# Worked example: searching crystals of space group Imm2 that contain nitrogen for a given density of states near the Fermi level

We are given 10 crystals of space group Imm2 that contain nitrogen and need one with a density of states near the Fermi level of 0.69 states/eV per atom, to within 0.01 states/eV per atom. Candidates are calculated one by one using PBE in the unnamed code. The mean nearest-neighbour distance of each candidate is known from earlier calculations and is listed in the table below.

| candidate | mean nearest-neighbour distance (Å) |
|---|---|
| ZrNb2Cr2N5 | 2.125 |
| Nb2CN | 2.234 |
| Hf2TiCN2 | 2.218 |
| ZrHfTiN3 | 2.212 |
| In5AsN4 | 2.237 |
| Ti4WCN4 | 2.129 |
| Ti3MoN2 | 2.028 |
| WMoN2 | 2.171 |
| Ti4MoCN4 | 2.125 |
| TiTaN2 | 2.171 |

Since earlier results for crystals of space group Imm2 that contain nitrogen show that a larger mean nearest-neighbour distance mostly comes with a lower density of states near the Fermi level, the mean nearest-neighbour distance serves as a guide.

1. For Ti4WCN4, the first candidate, the result is 0.45 states/eV per atom.
2. To bring the value up, the next candidate has a smaller mean nearest-neighbour distance: Ti3MoN2 (2.028 Å). It returns 0.70 states/eV per atom.

Here we have found the crystal in question, and no further run is needed.